At what biaxial strain in the (11-20) plane does the minimum direct gap of Y2ZnO4 (R3m) come to 2.382 eV, within 0.007 eV? Calculations with PBE in CP2K 2026.2 answer this. Values exist only at -4.5, -3, -1.5 and 0 %, with no intermediate settings.

At -3 % the result is 2.430 eV.

As the value is too high and the trend unknown, a second run at -1.5 % yields 2.381 eV.

This meets the target within the tolerance and concludes the search.